For InGaZnO4 (R3m), the strain normal to the plane depends on biaxial strain in the (0001) plane. Which value gives -2.3 %, within 0.2 %? PBEsol calculations in Quantum ESPRESSO 7.5 decide. We may pick from -2.4, -1.2, +1.2 and +2.4 %. No other setting can be run.

The search begins at -2.4 %, with a result of 2.3 %. Our value is too high. Because a crystal that is stretched in a plane usually gets thinner across it, the search moves toward -1.2 %. That run gives 1.1 %.

By a straight line through the last two points, the target lies at about +2.2 %. The run at +2.4 %, the nearest setting, gives -2.3 %. This is within the tolerance. The search ends.